Using HSE06@PBE in GPAW, we search for the strain along [1-100] under uniaxial stress at which BN (P6_3/mmc) has a band gap of 4.705 eV, to within 0.006 eV. Prior to these calculations, the structures were relaxed with rev-vdW-DF2. Calculations are available only at -1.6, -0.8, 0, +0.8 and +1.6 %.

At 0 %, the first calculation yields 4.772 eV.

A single run leaves the direction open, and the value is above the target. We therefore calculate at +1.6 % as well and obtain 4.707 eV. This value falls within the tolerance, and no further runs are needed.